At which pressure does the mean nearest-neighbour distance of Zr5TaC4 (P3m1) come to 2.228 Å, within 0.001 Å? This is found out here by a series of calculations with PET-OMAD-S, carried out in UPET 0.3.1. Calculations can be run only at the following settings: 0, 1.5, 3 and 4.5 GPa.

A value of 2.233 Å is found in the first run, which is made at 0 GPa.

The result obtained so far is too high. This can be corrected by using the fact that pressure usually brings the atoms closer together. On that basis 1.5 GPa is chosen, giving 2.228 Å. The difference from the target, 2.228 Å, is now within the tolerance, so the search can be ended.